This part asks at which share of S replaced by Se the Poisson's ratio of YAuS2 (P3m1) comes to 0.3946, with a tolerance of 0.0030. To answer this, calculations were run with PET-OMat-S in UPET 0.3.1. Calculations can only be carried out at the following settings: 0, 16.7, 66.7, 83.3 and 100 %.

The value at 100 %, the first setting tried, is 0.3445. Since the first result was too low and it came from the setting at the very end of the range, the search had to move in the only direction left. This led to 66.7 %, which gave 0.3492. The result is closer but still short of the target, so the next run is at 16.7 %, further in the same direction. It gives 0.3791. Since the last step was in the right direction but too small, the next run is made at 0 %. The value there is 0.3945. The result is within the tolerance, so the search is complete after four runs.